# Which of the crystals of space group R-3 that contain sulfur has the wanted minimum direct gap

The aim is to find, among 11 crystals of space group R-3 that contain sulfur, one with a minimum direct gap of 1.08 eV, within 0.04 eV. Candidates are calculated one by one with PBEsol in GPAW.

Each candidate's formation energy is already known from earlier calculations, as listed below.

| candidate | formation energy (eV/atom) |
|---|---|
| YScB2S6 | −1.1533 |
| LiNbS3 | −1.0375 |
| Ba2Hf7S16 | −1.6661 |
| AlInS3 | −0.8482 |
| ScInB2S6 | −0.7788 |
| Mg6WSO12 | −2.3215 |
| Cr2S3 | −0.7676 |
| LaCu3S3 | −0.9286 |
| LuScB2S6 | −1.1294 |
| MgTiS3 | −1.3445 |
| Li3SbS3 | −0.9411 |

For crystals of space group R-3 that contain sulfur, earlier results link a higher formation energy to a smaller minimum direct gap in most cases, which helps pick the next candidate. The first candidate is Mg6WSO12, with a minimum direct gap of 2.99 eV. The result exceeds the target, so a crystal with a higher formation energy follows. LiNbS3, with −1.0375 eV/atom, gives 1.07 eV. That matches 1.08 eV within the tolerance. The search stops after two runs.